Which of 12 crystals that contain indium has a minimum optical phonon frequency of 49.1 cm⁻¹, within 3.0 cm⁻¹? To find out, we calculate the minimum optical phonon frequency with PET-OMat-S in UPET, one candidate at a time. From previous calculations, the candidates have these values of bulk modulus:

```
candidate    structure  bulk modulus (GPa)
LiInTe2          P-4m2                25.7
Al3In2Bi5          R3m                33.7
GaIn2BSb4          R3m                45.0
Ga3In2SbAs4         Cm                50.9
In5Sb3As2          R3m                39.8
Al4InN5           R-3m               218.2
YScInN3           P3m1               162.2
InB5P6              Cm               121.7
InAg6Sn         P4/mmm                74.5
Ga2InAsP2         P3m1                63.6
InNiCuSn          Pmm2                78.9
AlIn5Sb6            Cm                40.7
```

Past results for crystals that contain indium point the way, since a higher bulk modulus in these crystals has mostly come with a higher minimum optical phonon frequency. InAg6Sn goes first, and its minimum optical phonon frequency comes out at 57.3 cm⁻¹. The value lies above the target. A crystal with a lower bulk modulus should help, so Ga2InAsP2 (63.6 GPa) is next, giving 50.6 cm⁻¹. That settles it: this crystal is the one we were after.